**Setting the density of WMo (Cmme) by varying the biaxial strain in the (100) plane**

The aim of this part is to find the biaxial strain in the (100) plane at which the density of WMo (Cmme) reaches 14.69 g/cm³, to within 0.04 g/cm³, using PBEsol calculations in VASP. Only the settings 0, +1, +2 and +3 % were available for the runs.

The search begins at +3 %, where the result is 14.38 g/cm³. Physics gives a clear hint here: stretching a crystal usually lowers its density. With the value too low, the next setting to try was +1 %, and it produced 14.77 g/cm³.

As the target is somewhere between the results at +1 % and +3 %, a run at +2 %, between the two, was made next, and the result is 14.58 g/cm³. Neither +1 % nor +2 % meets the tolerance, although the target of 14.69 g/cm³ lies between their results and the two settings are neighbours. The closest result is 14.77 g/cm³, from +1 %. Drawing a straight line between both results gives about +1.4 % for the target.